### Locating the share of Al replaced by Ga at which Al3InO6 (R3) attains a prescribed band gap

We ask what share of Al replaced by Ga brings the band gap of Al3InO6 (R3) to 2.1 eV, allowing a deviation of 0.1 eV. The answer is sought through calculations with PBE+D3 in SIESTA 5.4.2. The crystal structures used here had been relaxed beforehand with PBEsol. Only the settings 0, 33.3, 66.7 and 100 % are open to calculation, which means that the value in question has to be located within this fixed set.

At 0 %, the starting point, the result is 3.7 eV. The search began at an end of the available settings, where the result proved too high. With every remaining option on the opposite side, the natural next step was 66.7 %, and it produced 2.6 eV. A straight line through the last two runs reaches the target at about 97 %. The nearest available setting is 100 %, which gives 2.1 eV. This lies within the tolerance, and the search ends here.